The question addressed here is what biaxial strain in the (11-20) plane gives Y (hcp) a density of 4.484 g/cm³, allowing a deviation of 0.009 g/cm³. It is answered by calculations with PBE in CP2K 2026.2. Runs can be carried out at -1.5, -0.75, 0, +0.75 and +1.5 % and at no other settings.

Starting at 0 %, the calculation returns 4.466 g/cm³. So far the value is too low. It is known that stretching a crystal usually lowers its density. The search therefore continues with -1.5 %, and the result is 4.556 g/cm³. The next setting, -0.75 %, lies between -1.5 % and 0 %, whose results straddle the target. It gives 4.511 g/cm³. Neither -0.75 % nor 0 %, the two neighbouring settings whose results enclose 4.484 g/cm³, comes within the tolerance. The nearer result belongs to 0 % and amounts to 4.466 g/cm³. A linear estimate between the two points gives about -0.30 % for the target.